### Which of the films that contain arsenic has the wanted electron affinity

We seek, among 11 films that contain arsenic, one with an electron affinity of 4.2 eV (tolerance 0.1 eV). Candidates are calculated one by one with HSE03 in VASP. All structures were first relaxed using PBEsol.

From earlier calculations, the band gaps of the candidates are as follows.

| candidate | crystal structure | film | band gap (eV) |
|---|---|---|---|
| In3SbAsP(010) | Imm2 | 4.4 Å | 1.523 |
| Al5As3P2(010) | Cm | 7.9 Å | 1.729 |
| GaBAs2(11-20) | R3m | 7.4 Å | 1.093 |
| AlAs(10-10) | wurtzite | 17.4 Å | 2.030 |
| In2AsP(110) | – | 9 Å, P at the surface | 1.423 |
| GaIn2AsP2(11-20) | P3m1 | 8.2 Å | 1.665 |
| TiRhAs(110) | – | 8 Å, As at the surface | 0.444 |
| Ga3As2P(100) | Imm2 | 7.9 Å | 1.556 |
| Al3B5As2N10(11-20) | – | 7 Å, As at the surface | 3.089 |
| In3SbAs2(11-20) | P3m1 | 4.4 Å | 1.792 |
| Al6SbAs2P3(100) | C2 | 6.0 Å | 0.468 |

In earlier results for films that contain arsenic, the band gap and electron affinity mostly move in opposite directions, a larger band gap going with a smaller electron affinity. This shapes the choice.

First, Al6SbAs2P3(100): 5.1 eV.

The value is too high. Moving to a larger band gap, In3SbAs2(11-20) (1.792 eV) gives 3.5 eV.

The linear estimate for the band gap is about 1.213 eV. The nearest candidate left is GaBAs2(11-20) (1.093 eV), giving 4.2 eV.

That is close enough to the target, so this crystal is the answer.